This search goes through 9 crystals of space group R-3m, calculating the density of each in turn with PBEsol in VASP 6.6.1, until one reaches 8.97 g/cm³ within 0.30 g/cm³. Already known for every candidate is its mean atomic mass, given here.

| candidate | mean atomic mass (u) |
|---|---|
| CsKCl2 | 60.7 |
| Hf2Ti2CrC5 | 56.5 |
| ScAl3Cd2O8 | 34.2 |
| Li5Cl2F3 | 16.3 |
| Ca2NCl | 32.4 |
| TiSi3O8 | 21.7 |
| Ni3Pb2S2 | 93.5 |
| ReW3 | 184.4 |
| LiNbN2 | 32.0 |

Among crystals of space group R-3m, earlier results show that a higher mean atomic mass mostly goes with a higher density, and the choice follows this.

The first candidate is Li5Cl2F3, and its density comes out as 2.40 g/cm³. Below target, so the search moves to a higher mean atomic mass: Ni3Pb2S2 at 93.5 u gives 9.03 g/cm³. With a result matching 8.97 g/cm³, this crystal is the one looked for. It took two runs.